This search determines the pressure that gives Pt3Sn (Cu3Au type) a lattice parameter a of 3.988 Å within 0.002 Å. Each run is an r2SCAN calculation in VASP 6.6.1. Results can be obtained for 0, 2.5, 5 and 7.5 GPa, and for no setting in between or beyond.

Starting at 2.5 GPa, the result is 4.015 Å. The last result is too high. Given that pressure usually shortens the lattice parameters, the search moves to 7.5 GPa. This setting yields 3.988 Å. The result lies close enough to the target of 3.988 Å, so no further run is needed.